Here the task is to tune the pressure until the maximum zone-centre phonon frequency without LO shift of CuAgCl2 (P3m1) is 262.66 cm⁻¹, within 3.00 cm⁻¹. The runs are done with GFN1-xTB in tblite. Keep in mind that runs exist for 0, 2, 4 and 6 GPa only.

The first run, at 4 GPa, gives 295.66 cm⁻¹.

The result is too high, but a single run cannot tell us which way to move. A second run at 6 GPa gives 325.17 cm⁻¹.

Fitting a straight line through the last two runs gives about 1.8 GPa for the target. The next run is therefore at 2 GPa, the nearest available setting, and gives 277.57 cm⁻¹.

The linear estimate from the last two runs is about 0.7 GPa. Of the available settings, 0 GPa is nearest. It gives 261.12 cm⁻¹.

This is within the tolerance, so the search ends here.